## Finding the biaxial strain in the (0001) plane that gives GaAlN2 (R3m) its desired strain normal to the plane

The aim here is to find the biaxial strain in the (0001) plane at which GaAlN2 (R3m) attains a strain normal to the plane of 0.441 %, to within 0.060 %. The answer comes from calculations with rev-vdW-DF2, run in VASP 6.6.1. Calculations are available only at the following settings: -1.6, -0.8, +0.8 and +1.6 %.

The search begins at −1.6 %, where the result is 0.634 %. It is well established that a crystal that is stretched in a plane usually gets thinner across it. As the current result was too high, the setting −0.8 % was the sensible next choice, and it returned 0.314 %. The search ended without a match. The target of 0.441 % falls between the results for the adjacent settings −1.6 % and −0.8 %, but both miss it by more than the tolerance allows. The nearest result came from −0.8 %, with 0.314 %. Interpolating linearly between the two suggests the target would be reached at about −1.12 %.